The aim is a band gap of 3.199 eV for SiGe2SnO8 (P3), within 0.007 eV, by changing the pressure. Each setting was calculated with PBE, using VASP 6.6.1. Since the calculations can only be done at 0, 5, 10 and 15 GPa, the question really comes down to which of these settings gets closest.

A first run at 0 GPa gives 2.947 eV. Starting at an extreme setting has a useful consequence here: the value was too low, so every remaining candidate lies on the same side. The next run used 5 GPa and returned 3.120 eV. This is closer, but still short of the target. So I went on to 15 GPa, which gives 3.221 eV. The results at 5 GPa and 15 GPa bracket the target. A run at 10 GPa, between them, gives 3.187 eV. Between 10 GPa and 15 GPa there is no setting left to try, and neither result is within the tolerance of the target. The target, 3.199 eV, lies between them. The nearest result is that of 10 GPa, 3.187 eV, and a linear interpolation puts the crossing at about 11.8 GPa.